To find the strain along [100] under uniaxial stress that gives VFeN2 (P-4m2) a maximum atomic spin moment of 0.23 μB (within 0.01 μB), I ran VASP with PBEsol at several settings. We can only run it at -3, -2, -1 and 0 %.

The first run, at 0 %, gave 0.32 μB. The first run used a setting at one end of the range, and its value was too high. So only settings on one side are left. Next I tried -1 %. It gives 0.30 μB. Right direction, not far enough. I moved on to -2 %, and got 0.27 μB. Drawing a straight line through the last two points gives about -3.3 %. The closest I could run was -3 %, which gave 0.23 μB. This lies within the tolerance of the target. The search took four runs.